The task: find one of 9 crystals of space group P4/nmm that contain antimony whose linear thermal expansion coefficient at 300 K is 14.7 ×10⁻⁶/K, within 0.4 ×10⁻⁶/K. We calculate candidates one by one with PBEsol in VASP. We already know the bulk modulus of every candidate from earlier calculations. Here they are.

```
candidate  bulk modulus (GPa)
Cu2Sb                     110
SrZnSbF                    51
KMgSb                      24
CaZnSbF                    55
LaAgSb2                    71
KCdSb                      25
LiBeSb                     43
KZnSb                      26
NaMgSb                     29
```

Earlier results for crystals of space group P4/nmm that contain antimony show that those with a higher bulk modulus mostly have a smaller linear thermal expansion coefficient at 300 K. We use this to guide the choice.

Candidate one is KCdSb. The calculation gives 24.2 ×10⁻⁶/K.

This is too high. So we pick a crystal with a higher bulk modulus: LaAgSb2, with 71 GPa. It gives 13.7 ×10⁻⁶/K.

We need a higher value, so we move to a lower bulk modulus. CaZnSbF has 55 GPa and gives 19.2 ×10⁻⁶/K.

Compare the remaining candidates with the range from 55 GPa to 71 GPa. The results so far and the search rule put the wanted bulk modulus inside this range. No untried candidate lies inside it. The search therefore ends without a result. Of the crystals computed, LaAgSb2 gives the closest value, 13.7 ×10⁻⁶/K.